**Progress report: biaxial strain in the (0001) plane and the band gap of La2O3 (P-3m1)**

The aim of this search is the biaxial strain in the (0001) plane that brings the band gap of La2O3 (P-3m1) to 5.17 eV within 0.02 eV. All runs use G0W0@PBE in ABINIT 10.8.3. For the structures I used geometries previously relaxed with PBE. I have set up calculations at 0, +1, +2 and +3 % only. Settings between these values are not possible.

I started at +1 %, which gives 5.05 eV. The value is too low so far. With only one point the direction is unknown, so next I calculated at 0 % and got 5.18 eV. Since this is within the tolerance, no further runs were needed. The runs, interpolated, give about +0.08 % as the setting for exactly 5.17 eV.